## Which strain along [0001] under uniaxial stress gives NbN (NiAs type) the Fermi velocity I want

This page records a search for the strain along [0001] under uniaxial stress that brings the Fermi velocity of NbN (NiAs type) to 4.132 ×10⁵ m/s (tolerance 0.030 ×10⁵ m/s), using r2SCAN in VASP 6.6.1. The only settings available for runs are 0, +1, +2 and +3 %.

First run: 0 %, result 4.326 ×10⁵ m/s. Since the starting setting was already an extreme one and the result was too high, I could only move in one direction. The next run, with +2 %, gives 3.894 ×10⁵ m/s. By a straight line through the two latest results the target lies at about +0.9 %. At +1 %, the closest available, I get 4.111 ×10⁵ m/s. This lies within the tolerance, which ends the search after three runs.